The band gap of GaIn5P6 (Pm) as a function of strain along [010] under uniaxial stress

For GaIn5P6 (Pm), we seek the strain along [010] under uniaxial stress at which the band gap equals 0.52 eV within 0.01 eV, using LDA calculations in Quantum ESPRESSO. For reference, the available settings are -4.5, -3, -1.5 and 0 %, and no others.

The first run, at 0 %, gives 0.57 eV.

A value above the target at the outermost setting leaves settings on one side only. The next, −1.5 %, yields 0.52 eV.

This lies within the tolerance, so the search ends after two runs.